### Adjustment of the lattice parameter c of AlPO4 (P3_121) by variation of pressure

At which pressure does AlPO4 (P3_121) attain a lattice parameter c of 10.5491 Å, within 0.0300 Å? The question was addressed by a series of PET-OMat-S calculations in UPET 0.3.1. The runs are restricted to the settings 0, 5, 10 and 15 GPa.

An initial calculation at 5 GPa resulted in 10.8330 Å. Because pressure usually shortens the lattice parameters, a result that is too high indicates on which side the next setting lies. 15 GPa was therefore run, giving 10.5690 Å. The target of 10.5491 Å is thereby met within the tolerance, and the search was stopped.